The question is at which biaxial strain in the (0001) plane the density of NaMoO2 (R-3m) reaches 6.05 g/cm³, within 0.01 g/cm³. It is answered by calculations with PBE in CP2K. At settings other than -1.2, 0, +1.2 and +2.4 %, no runs could be done.

At 0 %, the first calculation yields 5.94 g/cm³. The current result is too low, and stretching a crystal usually lowers its density. This fixes the side on which the next setting is chosen. At -1.2 % the calculation gives 6.05 g/cm³. The result therefore agrees with the target of 6.05 g/cm³ within the tolerance, and no further run is needed.